The aim was to find the biaxial strain in the (001) plane that brings the volume per atom of TiNiSi2 (P4/mmm) to 12.30 Å³, within 0.04 Å³. I calculated it with LDA in SIESTA 5.4.2. I can only run the calculation at the following settings: -3, -1.5, 0, +1.5 and +3 %.

At 0 %, the first run gives 12.11 Å³. So far the value is too low. Since stretching a crystal usually gives it more volume, I moved to +3 %, which gives 12.50 Å³. Taking the last two runs and joining them by a straight line gives about +1.5 % for the target. Running +1.5 %, the closest available, gives 12.31 Å³. With this result the search is finished, after three runs in total.